**Finding the right pressure for the mean nearest-neighbour distance of AlIn2AsP2 (P3m1)**

For AlIn2AsP2 (P3m1), we want a mean nearest-neighbour distance of 2.449 Å (within 0.003 Å) and ask which pressure gives it. Calculations with r2SCAN in GPAW were used to find out. Our choice was restricted to the settings we could actually run, which were 0, 1.5, 3 and 6 GPa.

The first run, at 0 GPa, gives 2.478 Å. So far the value is too high. We know that pressure usually brings the atoms closer together, so the next step was 1.5 GPa, which gave 2.462 Å. A linear estimate based on the last two runs gives about 2.7 GPa. We ran 3 GPa, as close to that as possible, and obtained 2.448 Å. This is close enough to 2.449 Å, and we are done after three runs.